# A crystal with a chosen volume per atom among crystals of space group Fmm2

Among 10 crystals of space group Fmm2, one with a volume per atom of 16.0 Å³ is sought. The tolerance is 0.4 Å³. Candidates are calculated one after the other with PBE+D3(BJ) in GPAW 26.7.0. The table below gives the known mean atomic mass of each candidate.

\begin{tabular}{lr}
\hline
candidate & mean atomic mass (u) \\
\hline
Cu2WSe2S2 & 76.14 \\
Cs2Cu2Br3Cl3 & 73.90 \\
ZrHf2TiBr4N4 & 72.64 \\
Cu2SnP2Cl2 & 54.09 \\
Cs2Ag2Br3Cl3 & 82.76 \\
ZnAl2P2I2 & 62.16 \\
BP & 20.89 \\
Al3InBi2Sb2 & 107.16 \\
AlIn3Bi2Sb2 & 129.12 \\
Cs2Au2Br3Cl3 & 100.58 \\
\hline
\end{tabular}

Earlier results cover crystals of space group Fmm2. In them, a larger volume per atom usually accompanies a higher mean atomic mass. That trend guides which candidate comes next. The search starts with Cs2Au2Br3Cl3. The result is 32.3 Å³. Too high. The next pick is Cu2SnP2Cl2, whose mean atomic mass is lower, at 54.09 u. The result is 20.6 Å³. The result is too high. Next comes BP, with a lower mean atomic mass of 20.89 u. Its value is 15.8 Å³. This is the crystal sought. The search is complete.